This section identifies which of 12 crystals that contain barium reaches a shear modulus of 37.17 GPa to within 4.00 GPa. Each candidate is calculated in turn with PBEsol in VASP.

Values of mean nearest-neighbour distance for all candidates, known from earlier calculations, are collected in the table below.

| candidate | structure | mean nearest-neighbour distance (Å) |
|---|---|---|
| BaAl4 | Fmmm | 2.835 |
| BaTiS3 | R3m | 2.501 |
| BaSi2 | P4_132 | 2.735 |
| BaSr2Ti3O9 | P-3m1 | 2.118 |
| Ba2CaTeO6 | Fm-3m | 2.178 |
| BaRu2As2 | I4/mmm | 2.615 |
| BaHf2PbO6 | P4/mmm | 2.231 |
| KBa | CsCl type | 4.389 |
| Ba2NaBrO6 | Fm-3m | 2.068 |
| Ba2ZnWO6 | Fm-3m | 2.135 |
| Ba3Sr | Fm-3m | 4.182 |
| BaGaSnH | P3m1 | 2.202 |

Earlier results for crystals that contain barium link a larger mean nearest-neighbour distance to a lower shear modulus in most cases, and the candidates are chosen accordingly. The calculation begins with BaAl4 and yields 32.20 GPa. To raise the result, we select BaSi2, with a smaller mean nearest-neighbour distance of 2.735 Å. Its value is 35.18 GPa. This crystal is therefore the one sought, found after two runs.